Which pressure gives WBiI (P-6m2) a density of 12.1 g/cm³, within 0.1 g/cm³? Calculations with rev-vdW-DF2 in VASP settle this. Only 0, 1, 2 and 4 GPa are available as settings for the runs.

We begin with 0 GPa, which gives 11.3 g/cm³.

The current value is too low. Physics tells us that pressure raises the density. On that basis we pick 2 GPa next and get 11.7 g/cm³.

A straight line through the last two points meets the target at roughly 4.0 GPa. At 4 GPa, the nearest setting, we get 12.1 g/cm³.

With this result inside the tolerance, the search is complete.